## Searching films that contain lead for a wanted ionisation energy

Calculations with PBEsol in GPAW, one candidate at a time, should find which of 10 films that contain lead has an ionisation energy of 4.7 eV within 0.1 eV.

We know the band gap of each candidate from earlier calculations, and the table shows these values.

```
candidate       crystal structure                   film  band gap (eV)
Pb2P2S7(001)                   C2                 21.8 Å            1.9
Pb4TeSe2S(100)               C2/m                 21.3 Å            0.5
PbF2(001)              P2_12_12_1                  8.0 Å            4.4
SnPbSeS(11-20)               P3m1                  8.2 Å            0.6
Ge3Pb(11-20)                 P3m1                  4.2 Å            0.4
PbClF(100)                 P4/nmm                  6.1 Å            3.2
SnPb2Se3(100)              I4/mmm                  8.6 Å            0.6
Pb4TeSe3(100)                C2/m                 21.4 Å            0.4
Pb3C3S2O7(010)                  –  8 Å, S at the surface            2.2
MgPbO2(100)                P4/nmm                  6.0 Å            1.6
```

Among films that contain lead, a larger band gap mostly goes with a higher ionisation energy, as earlier results show. The search uses this to choose its candidates.

We begin with PbF2(001) and obtain 6.5 eV. Since the value is too high, we choose SnPbSeS(11-20), with a smaller band gap of 0.6 eV. The calculation gives 4.5 eV. A larger band gap should raise the value, so we try MgPbO2(100) (1.6 eV) and find 4.7 eV. MgPbO2(100) meets the target with 4.7 eV, after three runs.